Among 13 crystals with the zinc-blende structure, a crystal with an effective electron mass of 0.34 mₑ, within 0.01 mₑ, was sought. Candidates were calculated one after another using TASK in GPAW. Before these calculations, the structures had been relaxed with PBEsol. Values of band gap for each candidate, taken from earlier calculations, were as follows.

```
candidate  band gap (eV)
AlAs               2.452
BeSe               3.913
InP                1.850
InAs               0.679
GaP                2.385
GaSb               0.890
BP                 1.473
AlP                2.477
GaN                2.925
ZnS                3.892
BAs                1.587
BeTe               3.034
GaAs               1.632
```

In earlier results for crystals with the zinc-blende structure, a larger effective electron mass was mostly found where the band gap was larger. This trend guided the search. The first calculation, for GaN, gave 0.19 mₑ. The value was too low. The search moved to a larger band gap with BeSe (3.913 eV), which gave 0.33 mₑ. This crystal was within the tolerance of the target, and the search ended after two runs.